This part of the report searches 15 germanium vacancies in crystals that contain tin for one with a defect formation energy of 1.59 eV, within 0.10 eV, and the defect formation energy of each candidate is calculated in turn with PET-MAD-S 1.6 in UPET. The maximum shift of a host atom of each candidate is already known from earlier calculations and is listed in the table below.

```
candidate,crystal structure,defect,max. shift of a host atom (Å)
GeSn3,P-4m2,"Ge vacancy, −1.6% biaxial strain in the (001) plane, cell of 31 atoms",0.467
Si3Ge4Sn,P3m1,"Ge vacancy (next to 1 Ge and 3 Sn), cell of 31 atoms",0.416
Si2Ge3Sn,P3m1,"Ge vacancy (next to 4 Si), cell of 23 atoms",2.023
Si3Ge5Sn2,Imm2,"Ge vacancy (site 2 of 3), cell of 29 atoms",1.299
Ge5Sn3,R3m,"Ge vacancy (site 4 of 5), cell of 31 atoms",1.892
Si4Ge3Sn3,R3m,"Ge vacancy (next to 1 Ge and 3 Sn), cell of 29 atoms",0.475
Si3GeSnC3,P3m1,"Ge vacancy, −1.5% biaxial strain in the (0001) plane, cell of 31 atoms",0.442
Si2GeSnC2,Cm,"Ge vacancy, cell of 35 atoms",0.401
Ge3SnTe3Se,P1,"Ge vacancy (site 3 of 3), −1% biaxial strain in the (001) plane, cell of 31 atoms",0.244
Si4Ge2SnC3,P3m1,"Ge vacancy (4-fold site), cell of 29 atoms",0.442
Si3GeSn,R3m,"Ge vacancy (site 1 of 2), cell of 29 atoms",1.985
Si3Ge3Sn2,Cm,"Ge vacancy (next to 2 Ge and 2 Si), cell of 31 atoms",2.174
Ge7Sn,R3m,"Ge vacancy (site 1 of 7), cell of 31 atoms",0.423
Si4Ge3Sn,Pmm2,"Ge vacancy (next to 2 Ge and 2 Sn), cell of 31 atoms",0.455
GeSn,P3m1,"Ge vacancy (next to 3 Ge and 1 Sn), cell of 31 atoms",2.068
```

For germanium vacancies in crystals that contain tin, earlier results indicate that a larger maximum shift of a host atom usually goes together with a higher defect formation energy. This helped in deciding which candidate to try. The first candidate is the Ge vacancy in Ge3SnTe3Se, whose defect formation energy comes out as −0.04 eV. The result is too low, which points to a larger maximum shift of a host atom. The next candidate is therefore the Ge vacancy in Si3Ge5Sn2, with a maximum shift of a host atom of 1.299 Å, and it gives 2.22 eV. The result is too high, which points to a smaller maximum shift of a host atom. The next candidate is therefore the Ge vacancy in GeSn3, with a maximum shift of a host atom of 0.467 Å, and it gives 1.59 eV. Since this result lies within the tolerance, this crystal is the one being looked for, and the search was complete after three runs.